To find which of 13 crystals that contain iodine reaches a density of 4.319 g/cm³ (within 0.100 g/cm³), candidates were run one by one with MS2 in GPAW. For guidance, the table gives the already known mean atomic mass of every candidate.

| candidate | mean atomic mass (u) |
|---|---|
| NaI (rock salt) | 74.9 |
| CsI (CsCl type) | 129.9 |
| RbPbI3 (cubic perovskite) | 134.7 |
| Na4HI3 (Pm-3m) | 59.2 |
| CaMgAsI (Pmm2) | 66.6 |
| TlPbI3 (cubic perovskite) | 158.5 |
| CsCuI3 (P6_3/mmc) | 115.4 |
| Na2HI (P4/mmm) | 43.5 |
| Cs4I3Br (Im-3m) | 124.0 |
| Na4H3I (Pm-3m) | 27.7 |
| KI (rock salt) | 83.0 |
| AgI (rock salt) | 117.4 |
| RbI (rock salt) | 106.2 |

Earlier results for crystals that contain iodine show that those with a higher mean atomic mass mostly have a higher density. This guides the choice of candidates.

Starting with Na4H3I gives a density of 2.065 g/cm³. The value is below target. A higher mean atomic mass should help, so KI (mean atomic mass 83.0 u) was run next and gives 3.100 g/cm³. A straight line through the last two results puts the target at a mean atomic mass of about 148.1 u. Of the remaining candidates, TlPbI3 comes nearest (158.5 u), and it gives 5.425 g/cm³. On a linear estimate, the target corresponds to a mean atomic mass of about 122.6 u. Running Cs4I3Br, the closest remaining candidate at 124.0 u, gives 4.340 g/cm³. Target of 4.319 g/cm³ met. This crystal is the one the search was after.